Screening crystals of two elements for a desired density

This search covers 13 crystals of two elements. The target is a density of 6.98 g/cm³, within 0.10 g/cm³, calculated with revPBE in VASP for one candidate at a time.

For all candidates the mean atomic mass is known in advance, as listed here.

| candidate | mean atomic mass (u) |
|---|---|
| InP (zinc blende) | 73 |
| Fe2O3 (R-3c) | 32 |
| NbTe (WC type) | 110 |
| MnF2 (rutile) | 31 |
| SnSe (Pnma) | 99 |
| SnTe (rock salt) | 123 |
| SrO (rock salt) | 52 |
| Al2Cu (P4/mmm) | 39 |
| PbTe (rock salt) | 167 |
| MnSb (NiAs type) | 88 |
| CdSe (rock salt) | 96 |
| CdO (rock salt) | 64 |
| GaN (rock salt) | 42 |

The choice is guided by earlier results for crystals of two elements: in these, a higher mean atomic mass mostly accompanies a higher density.

The calculation for NbTe, the first candidate, gives a density of 8.31 g/cm³. As the value is above the target, CdO is tried next, having a lower mean atomic mass (64 u). It yields 7.62 g/cm³. The value lies above the target. The next candidate has a lower mean atomic mass: GaN, at 42 u, which gives 7.01 g/cm³. This lies within the tolerance of the target, and the crystal is the one looked for. The search ends after three runs.